We want to find the biaxial strain in the (11-20) plane at which LaCuO2 (R-3m) has a volume per atom of 17.78 Å³, allowing a tolerance of 0.06 Å³. The calculations use r2SCAN in the unnamed plane-wave code. We were able to run the calculations at -3, -1.5, 0, +1.5 and +3 %, and at no other settings.

We begin at 0 %, which yields 18.09 Å³.

Because stretching a crystal usually gives it more volume, a result that is too high tells us which side of the range to try next. We therefore choose -1.5 % and obtain 17.80 Å³. The search is therefore complete after two runs.